# Searching crystals that contain niobium for a given shear modulus

The task is to find, among 12 crystals that contain niobium, one with a shear modulus of 86 GPa, within 3 GPa. Candidates are calculated one by one with r2SCAN in VASP 6.6.1. Earlier calculations give the volume per atom of each candidate:

| candidate | structure | volume per atom (Å³) |
|---|---|---|
| NbAlO4 | P2/c | 10.022 |
| NbV3C4 | Pm-3m | 9.614 |
| CsNbO3 | cubic perovskite | 14.017 |
| NbCd3 | Cu3Au type | 19.592 |
| TaNbP2 | Imm2 | 15.841 |
| BaSrNb2O6 | Fm-3m | 13.483 |
| Nb2GaInO8 | P2 | 11.389 |
| NbAg3 | Fm-3m | 17.273 |
| TiNbSi2 | P4/mmm | 16.786 |
| NbInO4 | P2/c | 12.127 |
| NbW2 | cubic Laves | 17.468 |
| NbGaO4 | P2/c | 10.640 |

The choice rests on earlier results for crystals that contain niobium. In these, the shear modulus mostly falls as the volume per atom rises.

First candidate: NbAlO4, giving 96 GPa. Since the result is too high, the next candidate has a larger volume per atom. This is NbGaO4, with 10.640 Å³. Its result: 84 GPa. NbGaO4 reaches the target with 84 GPa.